The band gap of 12 crystals that contain selenium is not yet known. One with 0.645 eV, within 0.100 eV, is wanted. They are calculated one at a time with HSE06 in VASP. Before these calculations, all crystal structures had been relaxed with PBE. For all candidates the mean atomic mass is known in advance.

\begin{tabular}{lrr}
\hline
candidate & structure & mean atomic mass (u) \\
\hline
Cd5Te3Se2 & I-4m2 & 110.3 \\
In2Cu2Se3S & C2 & 78.2 \\
Zn2SeS & P-4m2 & 60.4 \\
Nb2Se5 & Cmmm & 83.0 \\
Y2CdSe4 & spinel & 86.6 \\
MgHgTeSe & R3m & 107.9 \\
Li3PSeS3 & Cm & 28.4 \\
BaTiH2Se2 & Pmm2 & 57.5 \\
TlCuSe2 & I-42d & 106.5 \\
Ge2Pb2Te2SeS & Pmm2 & 115.7 \\
Pb5Se3S2 & R-3m & 133.7 \\
Mg2SeS & P4/mmm & 39.9 \\
\hline
\end{tabular}

Among crystals that contain selenium, those with a higher mean atomic mass mostly have a smaller band gap. Earlier results show this. The search uses it. Zn2SeS goes first and gives 2.648 eV. This is above the target. A candidate with a higher mean atomic mass is needed, and Ge2Pb2Te2SeS (115.7 u) is chosen. It gives 0.712 eV. This meets the target. Ge2Pb2Te2SeS has 0.712 eV, against 0.645 eV.